Using PBE+D3(BJ) in VASP 6.6.1, we seek the biaxial strain in the (0001) plane for which the electronic permittivity of HfS2 (CdI2 type) comes to 9.60, allowing a tolerance of 0.03. Because the runs could be performed only at -1.5, -1, -0.5 and 0 %, the search for the wanted value is restricted to these settings.

A first calculation at -0.5 % gives 9.20. This is too low, and a single run does not show which way to go, so a second run is made at -1 %. It gives 9.38.

Following a linear estimate of about -1.61 % from the last two runs, we take the closest available setting, -1.5 %, which gives 9.59. This lies within the tolerance, so the search ends here.